To find out which pressure brought the density of LiInO2 (P4/mmm) to 6.3 g/cm³ (within 0.1 g/cm³), I did a series of calculations in VASP with rev-vdW-DF2. I was limited to runs at 0, 5, 10, 15 and 20 GPa, so no intermediate settings were tried.

My first run was at 15 GPa. It gave 6.7 g/cm³. With the result too high, I used the fact that pressure raises the density to pick the side of the next step. 5 GPa gave 6.3 g/cm³. That matched the target of 6.3 g/cm³ within the tolerance, so I stopped.